The question was at which strain along [1-100] under uniaxial stress the uniaxial stress of ZnS (wurtzite) reached 0.751 GPa, within 0.200 GPa. We answered it with Stillinger-Weber calculations in LAMMPS 22 Jul 2025. We could run the calculations at -3, -1.5, +1.5 and +3 % and at no other settings.

At +3 %, the first run gave 1.848 GPa. So far the result was too high. It is known that more stretching needs more tensile stress. That pointed to +1.5 % as the next setting. The run gave 0.887 GPa. This lay within the tolerance of the target, so we stopped.